The question is which of 10 crystals that contain caesium reaches an effective hole mass of 0.718 mₑ, within 0.070 mₑ. We answer it by calculating one candidate after the other with r2SCAN in the unnamed code.

We start from values of band gap that were already calculated for every candidate:

```
candidate	structure	band gap (eV)
Cs2Sn2Br3Cl3	Pmm2	1.1
CsGeBr3	cubic perovskite	0.7
CsNbWO6	Imma	3.1
CsIBr2	R-3m	2.2
Cs2InAgBr3Cl3	Cmcm	0.6
CsK3Na4Se4	P-43m	2.3
CsFeS2	Immm	1.4
CsSnP	P4/nmm	0.8
CsPbI2Br	P4/mmm	1.7
Cs3RbF4	Pm-3m	6.0
```

We let earlier results for crystals that contain caesium guide the choice. In those, a larger band gap mostly came with a larger effective hole mass.

Starting with CsFeS2, we obtain 1.329 mₑ. The result is above the target. We therefore try Cs2InAgBr3Cl3, with a smaller band gap of 0.6 eV, and obtain 0.670 mₑ. This value is within the tolerance, so this crystal is the one we wanted.